The aim is to identify, among 11 crystals that contain lanthanum, a crystal whose Fermi velocity is 5.5 ×10⁵ m/s within 0.2 ×10⁵ m/s. Calculations with r2SCAN in VASP 6.6.1 are performed on one candidate at a time. Earlier calculations provide the volume per atom of each candidate, as listed in the following table.

\begin{tabular}{lr}
\hline
candidate & volume per atom (Å³) \\
\hline
LaI (NiAs type) & 33.445 \\
LaAg2 (P6/mmm) & 24.696 \\
LaGa2 (P6/mmm) & 23.895 \\
LaSi2 (I4/mmm) & 26.118 \\
LaGe2 (I4/mmm) & 27.169 \\
LaTe (wurtzite) & 44.667 \\
LaO2 (I4/mmm) & 13.603 \\
LaC2 (I4/mmm) & 17.078 \\
La3Tl (Cu3Au type) & 32.553 \\
LaS (rock salt) & 25.454 \\
LaAg (CsCl type) & 27.747 \\
\hline
\end{tabular}

In crystals that contain lanthanum, a larger volume per atom has usually been associated with a lower Fermi velocity. This observation, limited to crystals that contain lanthanum, guides the order in which candidates are examined. The initial candidate, LaC2, gives a value of 7.6 ×10⁵ m/s. Since the value exceeds the target, the search turns to a crystal with a larger volume per atom, namely LaS (25.454 Å³). The result is 7.2 ×10⁵ m/s. Because this value is above the target, the next calculation concerns La3Tl, whose volume per atom is larger, at 32.553 Å³. It returns 3.0 ×10⁵ m/s. A linear estimate from the last two results puts the target near a volume per atom of 28.327 Å³. Of the candidates still available, LaAg, at 27.747 Å³, is closest, and its calculation yields 5.3 ×10⁵ m/s. The value lies within the tolerance of the target, and the crystal sought has been identified after four runs.